## Band gap of HfSiC2 (P3m1) as a function of biaxial strain in the (0001) plane

The biaxial strain in the (0001) plane at which the band gap of HfSiC2 (P3m1) equals 1.58 eV, to within 0.01 eV, is found by calculations in GPAW 26.7.0 with HSE06@PBE. The structures used here are those relaxed with PBE. Runs can be carried out at -3, -1.5, 0, +1.5 and +3 % and at no other setting.

At 0 %, the first run yields 1.50 eV.

Too low. To find the direction, a second run follows at +3 %, with the result 1.58 eV. The result lies within the tolerance, and the search stops here, after two runs.